# The biaxial strain in the (001) plane at which Si3GeO8 (C2) reaches a given volume per atom

Let us ask at what biaxial strain in the (001) plane the volume per atom of Si3GeO8 (C2) equals 13.97 Å³, allowing a tolerance of 0.04 Å³. The answer comes from calculations with MACE-MPA-0+D3(BJ), made in MACE. Calculations are available only at the following settings: -1, 0, +1 and +2 %.

The search starts at 0 %, where the calculation gives 14.25 Å³. The value so far is too high. Since stretching a crystal usually gives it more volume, the next setting lies on the side that corrects this, and it is -1 %. It gives 13.98 Å³. The target of 13.97 Å³ is thus met within the tolerance, and the search ends.